## Locating the biaxial strain in its plane that yields a desired ionisation energy for BSb (single layer)

We determine the biaxial strain in its plane at which BSb (single layer) attains an ionisation energy of 4.31 eV to within 0.01 eV, using revPBE in GPAW. Before the calculations, each crystal structure was relaxed with PBE. Runs can be carried out only at 0, +1.2, +2.4 and +3.6 %, with no intermediate settings.

A first calculation at +1.2 % returns 4.36 eV. Too high, but a single point leaves the direction open, so a second run follows at 0 %. It yields 4.31 eV. The search is complete after two runs, since this value matches the target within the tolerance.